**Finding a crystal with a chosen volume per atom among crystals with the spinel structure**

r2SCAN calculations in VASP, one candidate at a time, are used to find which of 16 crystals with the spinel structure has a volume per atom of 19.40 Å³ to within 0.50 Å³. The table lists the mean atomic mass, known beforehand, for each candidate.

```
candidate  mean atomic mass (u)
NiRh2O4                   46.93
Al2CdS4                   42.09
MgSc2Se4                  61.44
FeNi2O4                   33.89
CuRh2Se4                  83.61
V2MnO4                    31.55
TiNi2O4                   32.75
CoRh2O4                   46.96
MgIn2S4                   54.60
Sc2CdO4                   38.05
ZnAl2O4                   26.19
In2CdO4                   58.01
LiAg2F4                   42.67
ZnCr2S4                   42.52
LiMn2O4                   25.83
Cd2SnO4                   58.22
```

Earlier results for crystals with the spinel structure show that those with a higher mean atomic mass mostly have a larger volume per atom. This guides the choice of the next candidate.

1. Starting with CoRh2O4: 10.99 Å³.
2. The result is too low. Moving to a higher mean atomic mass, CuRh2Se4 at 83.61 u gives 19.56 Å³.

This crystal is the one that was looked for, and the search ends.